# Screening of crystals that contain nitrogen for a given formation energy

Among 11 crystals that contain nitrogen, a crystal with a formation energy of -1.939 eV/atom, within 0.060 eV/atom, is sought. Candidates are calculated one after another with r2SCAN, using VASP.

For each candidate, the mean nearest-neighbour distance has already been calculated. The values are as follows.

```
candidate  structure  mean nearest-neighbour distance (Å)
WMoN2           Pmm2                                 2.17
AlGa2SbN2       P3m1                                 2.07
Y3InP2N2      P4/mmm                                 2.62
ZrTi3N4        Pm-3m                                 2.17
Zr3HfNbN5       Imm2                                 2.25
Nb3MoCN3        Pmm2                                 2.16
ScGa2N3         Immm                                 2.11
P3N5            Imm2                                 1.66
ZrHf3N4        Pm-3m                                 2.27
Ta2N           P-31m                                 2.15
ZrNbN2         Fd-3m                                 2.24
```

The choice of the next candidate is guided by earlier results for crystals that contain nitrogen, in which a larger mean nearest-neighbour distance is mostly accompanied by a lower formation energy.

1. Beginning with ZrNbN2, the calculation yields a formation energy of -1.586 eV/atom.
2. The result lies above the target. Moving to a larger mean nearest-neighbour distance, the next candidate is ZrHf3N4 (2.27 Å), which gives -1.981 eV/atom.

The result matches the target of -1.939 eV/atom within the tolerance, so this crystal is the one sought, found after two runs.